The question is which of 13 crystals that contain gallium has a minimum direct gap of 0.787 eV, within 0.100 eV. The minimum direct gap is calculated for one candidate at a time with r2SCAN+D3(BJ) in GPAW 26.7.0. These calculations start from structures that had already been relaxed with PBE. For all candidates the mean atomic mass is known in advance, as shown in the following table.

```
candidate           mean atomic mass (u)
AlGa2As3 (Imm2)                       65
GaInAsP (P3m1)                        73
GaSb (zinc blende)                    96
Al2Ga3As3P2 (Imm2)                    55
GaInAsP (Pmm2)                        73
Ga2S3 (R-3c)                          47
Ga3AlN4 (Cm)                          37
BaGaCuF6 (P312)                       43
GaN (rock salt)                       42
Ga5InAs6 (Cm)                         76
Ga3AlN4 (P-43m)                       37
Al2Ga3InN6 (P3m1)                     38
AlGa5As6 (C222)                       69
```

The choice of candidates is guided by earlier results for crystals that contain gallium, in which a higher mean atomic mass has mostly gone together with a smaller minimum direct gap. For the first candidate, Al2Ga3InN6, the calculated minimum direct gap is 1.433 eV. The result is too high, so a crystal whose mean atomic mass is higher comes next. That is Al2Ga3As3P2 (55 u), which gives 1.753 eV. This is a step away from the target for Al2Ga3As3P2, which the rule of thumb did not predict, so the mean atomic mass is not the whole story. The search continues with the remaining candidates. Being too high, this calls for a candidate with a mean atomic mass that is higher. Ga5InAs6, at 76 u, gives 0.349 eV. A linear estimate from the last two results points to a mean atomic mass of roughly 69 u. The nearest remaining crystal is AlGa5As6 (69 u), and its result is 0.861 eV. This is the crystal we were looking for, so the search stops here.